Goal: an elastic constant C33 of 379.28 GPa, within 8.00 GPa, among 11 crystals of four elements. The elastic constant C33 comes from MACE-MPA-0 calculations in MACE 0.3.16, one candidate at a time.

The following table shows the volume per atom of the candidates, as obtained in earlier calculations.

```
candidate             volume per atom (Å³)
CaLiNiP2 (I-4m2)                      15.3
ZnInCdPt (P4mm)                       18.8
CsLiBi2O6 (R3)                        15.7
TaNbAl2O8 (I-4m2)                     11.0
Zn5CdSe3S3 (P3m1)                     23.0
Mg3Pb2As2O2 (I4/mmm)                  19.1
Ga4In4As5P3 (P3m1)                    25.7
Ba3ZrHf2O9 (P-3m1)                    15.1
ZnCd2CuO4 (P3m1)                      14.4
Ba4Hf5PbO15 (P4/mmm)                  14.8
Ti12In2TlSn (P-6m2)                   18.1
```

The choice is guided by earlier results for crystals of four elements. In these, crystals with a larger volume per atom mostly have a lower elastic constant C33.

CaLiNiP2 is calculated first and gives 159.97 GPa.

The value falls short, so I move to TaNbAl2O8, where the volume per atom is smaller (11.0 Å³). It gives 374.89 GPa.

So this is the crystal that fits the target of 379.28 GPa. The search ends after two runs.